This report tracks a search: we vary the strain along [0001] under uniaxial stress for Zn2TeSe (P3m1) until its density reaches 5.554 g/cm³ within 0.005 g/cm³, calculating with r2SCAN in GPAW. At present the workflow accepts just the settings -3.6, -2.4, -1.2 and 0 %.

The first result is 5.514 g/cm³, at 0 %. The result so far is too low. Since stretching a crystal usually lowers its density, the search moves to -2.4 %, which gives 5.586 g/cm³.

A straight line through the last two runs reaches the target at about -1.3 %. The nearest available setting is -1.2 %, and it gives 5.551 g/cm³. This lies within the tolerance, and the search closes after three runs.